This search looked for a crystal among 11 crystals of two elements whose volume per atom was 28.70 Å³ to within 0.70 Å³. Each candidate was calculated separately with PBE+D3(BJ) in VASP.

The table below gives the known mean atomic mass of each candidate.

| candidate | mean atomic mass (u) |
|---|---|
| CuCl2 (R-3m) | 44.82 |
| WSe3 (P4/nmm) | 105.19 |
| PtAs2 (P-3m1) | 114.97 |
| TiBr4 (C2/c) | 73.50 |
| GeSn (Pmma) | 95.67 |
| SeO3 (C2/m) | 31.74 |
| MoSe2 (P6_3/mmc) | 84.63 |
| VSe2 (R-3m) | 69.63 |
| Tl4O3 (P2_1/m) | 123.65 |
| In4O3 (P2_1/m) | 72.47 |
| V2O5 (Pmmn) | 25.98 |

In earlier results for crystals of two elements, a larger volume per atom was mostly found where the mean atomic mass was higher. This trend guided the search. The search began with WSe3, whose volume per atom came out as 32.89 Å³. Being too high, the value called for a crystal with a lower mean atomic mass. MoSe2, at 84.63 u, was chosen and gave 19.74 Å³. The last two results, joined by a straight line, suggested a mean atomic mass of about 98.64 u. The next run was therefore for GeSn, at 95.67 u, and gave 29.26 Å³. This crystal was accepted as the one sought, which ended the search.